### Screening crystals that contain niobium by formation energy

Which of 11 crystals that contain niobium has a formation energy of -1.03 eV/atom, within 0.04 eV/atom? The formation energy is calculated for one candidate at a time with PET-OMAD-S in UPET.

Earlier calculations give the volume per atom of each candidate, as listed below.

<table>
<tr><th>candidate</th><th>structure</th><th>volume per atom (Å³)</th></tr>
<tr><td>Ti2NbAl10W3</td><td>P4mm</td><td>15.24</td></tr>
<tr><td>NbN</td><td>P6_3/mmc</td><td>10.62</td></tr>
<tr><td>MgNb3</td><td>Pm-3n</td><td>17.75</td></tr>
<tr><td>Nb2Mo</td><td>CdI2 type</td><td>16.71</td></tr>
<tr><td>NbZn2BiN4</td><td>Pm</td><td>13.07</td></tr>
<tr><td>TaNbMo2</td><td>Cmm2</td><td>16.39</td></tr>
<tr><td>Nb4CN3</td><td>P4/mmm</td><td>10.63</td></tr>
<tr><td>NbBiAs2I2</td><td>Imm2</td><td>30.97</td></tr>
<tr><td>NbAu2</td><td>I4/mmm</td><td>17.00</td></tr>
<tr><td>Ta2Nb4AsP5</td><td>Imm2</td><td>15.80</td></tr>
<tr><td>TaNb3BiAsP2</td><td>Pm</td><td>17.66</td></tr>
</table>

The choice is guided by earlier results for crystals that contain niobium. In these, the crystals with a larger volume per atom mostly also have a higher formation energy.

1. The first candidate is NbAu2. Its formation energy comes out as -0.12 eV/atom.
2. This is too high, so the next candidate should have a smaller volume per atom. We take NbN, whose volume per atom is 10.62 Å³. It gives -1.16 eV/atom.
3. From the last two results, a straight line points to a volume per atom near 11.42 Å³. Nb4CN3 is nearest among those left, with 10.63 Å³, and gives -1.05 eV/atom.

The value is within the tolerance. This crystal is therefore the one sought, and the search ends after three runs.